Below, the strain along [001] under uniaxial stress is varied for TiO2 (P4_2/mnm) until its mean nearest-neighbour distance lies within 0.001 Å of 1.945 Å. The calculations were done in UPET 0.3.1 with PET-OMat-S. Keep in mind that runs exist for -2.4, -1.6, -0.8 and 0 % only.

The search begins with a run at 0 %. The result is 1.962 Å. We know that stretching a crystal usually moves its atoms apart. With the value too high, the next run uses -1.6 % and gives 1.951 Å. The last two runs, joined by a straight line, point to about -2.47 %. The nearest available setting is -2.4 %. It gives 1.945 Å. This is within the tolerance, so the search stops here.